# Choosing the biaxial strain in its plane for a wanted film height of GaIn5Se6 (single layer)

Aim: find the biaxial strain in its plane at which GaIn5Se6 (single layer) has a film height of 5.518 Å, within 0.007 Å, using SevenNet-0 in SevenNet. Runs are possible only at -1.5, -0.75, 0, +0.75 and +1.5 %.

The first run, at 0 %, gives 5.453 Å. Too low. One run gives no direction, so the second is at -1.5 %, giving 5.516 Å. The target, 5.518 Å, is reached within tolerance, so the search ends here after two runs.